Finding the thickness of a film with (10-10) faces that gives MoN (P6_3/mmc) a chosen mean nearest-neighbour distance

For MoN (P6_3/mmc), the aim is a mean nearest-neighbour distance of 2.106 Å, within 0.002 Å. The thickness of a film with (10-10) faces is varied, and each setting is calculated with PET-OMat-S in UPET. Runs can be carried out at 5, 7.4, 9.9 and 12.4 Å, and at no other setting.

The first setting tried is 9.9 Å. It gives 2.132 Å. This value is too high. One run does not show which way to move, so a second run is made at 7.4 Å. It gives 2.122 Å.

Since the last step fell short, the setting is pushed further to 5 Å. The result is 2.107 Å. This result is within the tolerance. No further run is needed.